Calculations with PBE in the unnamed plane-wave code are run on one candidate at a time to find which of 15 crystals of space group R3 has a formation energy of -0.51 eV/atom, within 0.10 eV/atom. Each candidate's mean atomic mass is known in advance:

```json
[
  {"candidate": "TiMn2MoO6", "mean atomic mass (u)": 35.0},
  {"candidate": "AlGa5As6", "mean atomic mass (u)": 68.8},
  {"candidate": "Co4Si3Ge", "mean atomic mass (u)": 49.1},
  {"candidate": "Sc2AlInO6", "mean atomic mass (u)": 32.8},
  {"candidate": "Ni4Si3Sn", "mean atomic mass (u)": 54.7},
  {"candidate": "FeCuSn2O6", "mean atomic mass (u)": 45.3},
  {"candidate": "Zr2FeCuO6", "mean atomic mass (u)": 39.8},
  {"candidate": "Mg4Ti2SiGeO12", "mean atomic mass (u)": 24.3},
  {"candidate": "Al3InO6", "mean atomic mass (u)": 29.2},
  {"candidate": "TiAl2BiO6", "mean atomic mass (u)": 40.7},
  {"candidate": "ScAlGaBiO6", "mean atomic mass (u)": 44.7},
  {"candidate": "Ge3Sn3N8", "mean atomic mass (u)": 49.0},
  {"candidate": "Co3IrSi4", "mean atomic mass (u)": 60.2},
  {"candidate": "HfTiInCuO6", "mean atomic mass (u)": 50.1},
  {"candidate": "Ta3W4", "mean atomic mass (u)": 182.6}
]
```

Earlier results for crystals of space group R3 show that those with a higher mean atomic mass mostly have a higher formation energy, which guides the choice.

A first calculation, for TiAl2BiO6, gives -2.36 eV/atom.

As the value is below the target, AlGa5As6 is chosen next for its higher mean atomic mass of 68.8 u. It yields -0.36 eV/atom.

Drawing a straight line through the last two points gives a mean atomic mass of roughly 66.7 u. Nearest among the rest is Co3IrSi4 (60.2 u), yielding -0.58 eV/atom.

This crystal is the one sought, and the search ends.